Our goal here is a volume per atom of 13.47 Å³ for Sr3Ru2O7 (I4/mmm), within 0.01 Å³. We vary the strain along [001] under uniaxial stress and calculate each setting with MACE-MPA-0 in MACE. The runs are limited to -3.6, -2.4, -1.2 and 0 %, and nothing in between.

Our first try is at 0 %, and it comes out at 13.50 Å³. Right now we are too high. Here the physics helps: stretching a crystal usually gives it more volume. That points us to -1.2 %, which gives 13.47 Å³. We now hit 13.47 Å³ within the tolerance, which finishes the search after two runs.